**Searching crystals that contain copper for a chosen maximum zone-centre phonon frequency without LO shift**

The aim is to find, among 8 crystals that contain copper, one with a maximum zone-centre phonon frequency without LO shift of 214 cm⁻¹, within 10 cm⁻¹. Candidates are calculated one after another with MACE-MPA-0 in MACE 0.3.16. The candidates and their known mean atomic masses are as follows.

| candidate | structure | mean atomic mass (u) |
|---|---|---|
| ZnCdCu2O4 | Cm | 46.11 |
| In2NiCu | P2/m | 87.97 |
| Al2Co3Ni2Cu3 | Pm | 53.88 |
| CoNiCu | C2 | 60.39 |
| Al2CuAg | P4/mmm | 56.34 |
| NbCo2Cu | P3m1 | 68.58 |
| CoNiCu | P3m1 | 60.39 |
| Fe3Cu5 | P4mm | 60.66 |

The search relies on a trend seen in earlier results for crystals that contain copper. Those with a higher mean atomic mass mostly have a lower maximum zone-centre phonon frequency without LO shift.

The search starts with Al2Co3Ni2Cu3, which gives 458 cm⁻¹. Since the value is too high, In2NiCu is chosen next for its higher mean atomic mass, 87.97 u. It gives 215 cm⁻¹. The result meets the target value 214 cm⁻¹. This crystal is the one sought, found after two runs.